## Setting the minimum direct gap of CaSnO3 (R3m) by pressure

The task is to determine the pressure that brings the minimum direct gap of CaSnO3 (R3m) to 4.342 eV within 0.070 eV. All runs use r2SCAN in VASP. Structural relaxation was done separately, with LDA, prior to these calculations. Calculations can be carried out for 0, 4, 8 and 16 GPa only, and at no other setting.

A first calculation at 0 GPa returns 3.660 eV. First run at an extreme setting: value too low. Remaining settings are all on one side. Next run: 8 GPa, result 4.387 eV. The target of 4.342 eV is met within tolerance, and the search stops here.